**Tuning Ca2Ni2O5 (P4/mmm) to a chosen density by varying the biaxial strain in the (110) plane**

The question here is at which biaxial strain in the (110) plane the density of Ca2Ni2O5 (P4/mmm) reaches 4.546 g/cm³, within 0.020 g/cm³. We answer it with HSE06 calculations in the unnamed code. Runs can be done at 0, +1.2, +2.4 and +3.6 %, but not at any setting in between or beyond.

Our starting point is 0 %, which gives 4.682 g/cm³. The current result is too high. Given that stretching a crystal usually lowers its density, the setting +1.2 % is the sensible next step, and it yields 4.599 g/cm³.

A linear estimate from the last two runs points to about +2.0 %. We use +2.4 %, the nearest setting we can run, and obtain 4.517 g/cm³. The search ends without a match. The neighbouring settings +1.2 % and +2.4 % give results on either side of 4.546 g/cm³, and neither falls within the tolerance. Closest is +2.4 %, at 4.517 g/cm³. Drawing a straight line between them puts the target at roughly +2.0 %.